At which strain along [001] under uniaxial stress does the volume per atom of Li3CuB4C4 (P2/m) come to 8.129 Å³ within 0.010 Å³? This was determined from a series of PBE calculations performed with GPAW 26.7.0. Runs are available at -1.5, 0, +1.5 and +3 % and at no other settings.

Starting at -1.5 %, we obtain 7.977 Å³.

The current value is too low. As stretching a crystal usually gives it more volume, the appropriate next setting is 0 %, and this yields 8.059 Å³.

A straight line through the last two runs reaches the target at about +1.3 %. The nearest available setting is +1.5 %, which gives 8.134 Å³.

With the target of 8.129 Å³ now matched within the tolerance, the search ends after three runs.